We want the strain along [110] under uniaxial stress at which SrCaRu2O6 (I-42m) has a transverse strain of 0.43 %, within 0.09 %. To find it, runs are made with PBEsol in the unnamed plane-wave code. A run may be requested at -3, -1.5, +1.5 and +3 %, but not at any other setting.

The first run, at +1.5 %, gives −0.69 %. The current value is too low. It is known that a crystal that is stretched in one direction usually shrinks across it, so the appropriate next step is −3 %, for which the value is 0.74 %. From the last two runs, a linear estimate places the target near −2.0 %. The run at −1.5 %, the nearest available, yields 0.37 %. The value lies inside the tolerance, so the search finishes with three runs.